Matching a wanted transverse speed of sound within crystals that contain mercury

The task is to find, among 12 crystals that contain mercury, a crystal with a transverse speed of sound of 1.48 km/s to within 0.03 km/s. Each candidate is calculated in turn with MACE-MPA-0 in MACE. The table below gives the mean nearest-neighbour distance of each candidate, taken from earlier calculations.

| candidate | structure | mean nearest-neighbour distance (Å) |
|---|---|---|
| CaHg | CsCl type | 3.29 |
| Cu2HgSnSe2S2 | Fmm2 | 2.41 |
| HgSe | zinc blende | 2.72 |
| Mg3HgSeS3 | P3m1 | 2.51 |
| Mg2ZnHgO4 | P4/mmm | 2.26 |
| CaLi4HgSn2 | R-3m | 2.85 |
| Li3Hg | Cu3Au type | 2.92 |
| MgZn2HgO4 | P3m1 | 2.03 |
| Mg2In2HgSn | Pm | 3.10 |
| Mg4CdHgAs4 | Pm | 2.73 |
| TaHg3 | Cu3Au type | 3.06 |
| SrHg | CsCl type | 3.49 |

The choice of candidates was guided by earlier results for crystals that contain mercury, in which a larger mean nearest-neighbour distance mostly came with a lower transverse speed of sound. We begin with Li3Hg, which gives 1.60 km/s. To bring the result down, we choose a crystal with a larger mean nearest-neighbour distance, TaHg3 at 3.06 Å, which gives 1.55 km/s. A straight line through the last two results puts the target at a mean nearest-neighbour distance of about 3.26 Å. Of the remaining candidates, CaHg comes closest (3.29 Å), and it gives 1.57 km/s. Against the rule of thumb, the step to CaHg moved the result away from the target. The mean nearest-neighbour distance is therefore not all that matters, and we carry on. With the result too high, the search moves to SrHg, whose mean nearest-neighbour distance of 3.49 Å is larger, and obtains 1.50 km/s. The search thus ends with this crystal as the one that was sought.